### Searching crystals of three elements for a chosen electronic permittivity

Among 14 crystals of three elements, one with an electronic permittivity of 2.8 within 0.2 is the goal. We compute the electronic permittivity candidate by candidate with EV93 in VASP. A prior relaxation with r2SCAN supplies the crystal structures for these calculations. Earlier calculations supply the band gap for all candidates, and the table below lists them.

| candidate | structure | band gap (eV) |
|---|---|---|
| Ba3Ta2O8 | R-3m | 5.29 |
| Zn2SeS | Cm | 2.42 |
| LaAgO2 | P6_3/mmc | 3.29 |
| AlAgSe2 | P3m1 | 1.39 |
| LiInS2 | I-42d | 2.89 |
| WSe3O12 | R-3 | 1.33 |
| Sr3Ta2O8 | R-3m | 4.97 |
| MgGa2Se4 | I-42m | 1.78 |
| Ca4Cl5F3 | Pm | 5.37 |
| Ca3Ta2O8 | R-3m | 4.85 |
| MgSiAs2 | I-42d | 1.62 |
| Al2GeSe | I-42d | 1.62 |
| LiTaO3 | R3c | 4.12 |
| LiAlS2 | I-42d | 4.28 |

Earlier results for crystals of three elements show that those with a larger band gap mostly have a lower electronic permittivity, and this guides the choice of the next candidate.

A calculation for MgSiAs2, the first candidate, yields 8.9. Since the value is too high, the search moves to Ca4Cl5F3, whose band gap is larger at 5.37 eV. Its result is 2.8. With this result, the search has found the crystal it looks for.